Calculations with PET-OMat-S in UPET 0.3.1 are used to find the biaxial strain in the (001) plane at which Ni2Pt2Si3Ge (Pm) has a volume per atom of 13.97 Å³, to within 0.02 Å³. Calculations are available for -1.6, -0.8, 0, +0.8 and +1.6 % only.

The search is started at 0 %, which gives 14.11 Å³. The result is too high, and stretching a crystal usually gives it more volume. The next setting is therefore −1.6 %, for which 13.91 Å³ is obtained.

Linear estimation from the last two results gives about −1.12 %. At −0.8 %, the nearest setting available, 14.01 Å³ is obtained. No available setting gives a value within the tolerance. The target of 13.97 Å³ lies between the results for −1.6 % and −0.8 %, which are neighbours. Of these, −0.8 % is closer, at 14.01 Å³, and a linear estimate places the target at about −1.12 %.